### Crystals of space group P-42_1m: selection by effective hole mass

Which of 14 crystals of space group P-42_1m has an effective hole mass of 1.7 mₑ, within 0.1 mₑ? To answer this, the effective hole mass is calculated for one candidate at a time with PBEsol in VASP.

The following table lists the band gap of each candidate, known from earlier calculations.

| candidate | band gap (eV) |
|---|---|
| Zn2Cd2TeSeS2 | 0.786 |
| KLaZrSnO6 | 2.889 |
| HfSnO4 | 2.552 |
| Ba2MgGe2O7 | 3.594 |
| TiGeO4 | 1.444 |
| ZrGeO4 | 2.514 |
| YNbO4 | 2.496 |
| BaSe3 | 0.941 |
| MgTa2O6 | 3.161 |
| Sc2Si3N4O3 | 2.355 |
| Sr2CdSi2O7 | 3.444 |
| TiAg4Se2S2 | 1.075 |
| MgS3 | 1.706 |
| HfTiO4 | 2.330 |

For crystals of space group P-42_1m, earlier results indicate that the effective hole mass is mostly larger where the band gap is larger. This trend guides the choice.

1. First in line is BaSe3. Its calculated effective hole mass is 0.7 mₑ.
2. This is too low, so a crystal with a larger band gap comes next: TiGeO4, whose band gap is 1.444 eV. It gives 1.6 mₑ.

With this value inside the tolerance, the search is complete after two runs.